# The density of crystals of space group P4/nmm: a screening study

The task is to find, among 11 crystals of space group P4/nmm, a crystal with a density of 5.1 g/cm³, within 0.2 g/cm³. Candidates are calculated one at a time with PET-OMat-S in UPET. The table below gives the known mean atomic mass of each candidate.

```
candidate	mean atomic mass (u)
ScAuC2	66.5
YFeAsO	58.9
TiAl4Cu	36.6
ZrSnTe	112.5
Na2YBiSb	93.1
NbPO5	29.1
TiCd	80.1
CoPt	127.0
InBi	161.9
ZrTiC2	40.8
SnIBr	108.5
```

The choice of candidates follows a trend seen in earlier results for crystals of space group P4/nmm, where a higher mean atomic mass mostly goes with a higher density. Candidate 1 is InBi, and the result is 8.6 g/cm³. The value lies above the target, so ZrSnTe, whose mean atomic mass is lower at 112.5 u, is calculated next. It gives 7.6 g/cm³. This is above the target, so the next candidate has a lower mean atomic mass: Na2YBiSb, with a mean atomic mass of 93.1 u. It gives 5.2 g/cm³. The search ends here, since this crystal meets the target within the tolerance.